Here the question was which of 13 crystals of space group P3m1 reaches a density of states near the Fermi level of 0.18 states/eV per atom, to within 0.02 states/eV per atom. The candidates were done one after another with r2SCAN+D3(BJ) in the unnamed code.

We already have the volume per atom of each candidate from previous calculations. They are:

```
candidate,volume per atom (Å³)
TiTaNb2N4,10.25
NbMoSeS3,19.30
PtMoTe2Se2,23.27
AlGa2As2N,18.14
TiPtSe3S,21.27
Nb2Te3Se,26.00
NbSn2SeS5,22.27
NbMo3C2N2,10.33
ReWTe2Se2,23.00
TiSeS,20.45
PtWTe2Se2,23.37
PtSnTe4,28.56
NbSnSe2S2,22.58
```

Earlier results for crystals of space group P3m1 show that those with a larger volume per atom mostly have a higher density of states near the Fermi level. That gives a sensible way to choose which candidate to try.

I started with TiSeS, which gives 0.13 states/eV per atom. The value is too low. Going to a larger volume per atom leads to TiPtSe3S at 21.27 Å³, which gives 0.18 states/eV per atom. That is close enough to 0.18 states/eV per atom, so the search stops with this crystal.